From 11 crystals with the zinc-blende structure, find one with a band gap of 1.20 eV, to within 0.07 eV. Candidates are calculated singly with LDA (VWN) in FLEUR MaX-R8.1. All structures come from an earlier relaxation with PBEsol, a different method. Already available for every candidate is its mean atomic mass:

\begin{tabular}{lr}
\hline
candidate & mean atomic mass (u) \\
\hline
TaGe & 127 \\
SnC & 65 \\
BAs & 43 \\
PtSi & 112 \\
TiGe & 60 \\
AlSb & 74 \\
GaN & 42 \\
AgSe & 93 \\
GePb & 140 \\
SiC & 20 \\
MgSe & 52 \\
\hline
\end{tabular}

Guide for the choice: in earlier results for crystals with the zinc-blende structure, the band gap is mostly smaller where the mean atomic mass is higher.

Starting with TaGe, the result is 0.00 eV. Since the value is too low, the search moves to a lower mean atomic mass. The choice is AlSb (74 u), which gives 1.17 eV. That matches the target of 1.20 eV, and the search stops after two runs.